### Using the biaxial strain in the (0001) plane to bring the density of GaPO4 (P3_121) to a wanted value

Using SevenNet and SevenNet-0+D3(BJ), we search for the biaxial strain in the (0001) plane at which GaPO4 (P3_121) reaches a density of 3.56 g/cm³ within 0.01 g/cm³. Calculations are available only at the following settings: -1.5, -0.75, 0, +0.75 and +1.5 %.

At 0 %, the first result is 3.52 g/cm³.
Recall that stretching a crystal usually lowers its density. The value so far being too low, the next run takes -0.75 %, and the result is 3.56 g/cm³.
This is within the tolerance, so the search ends.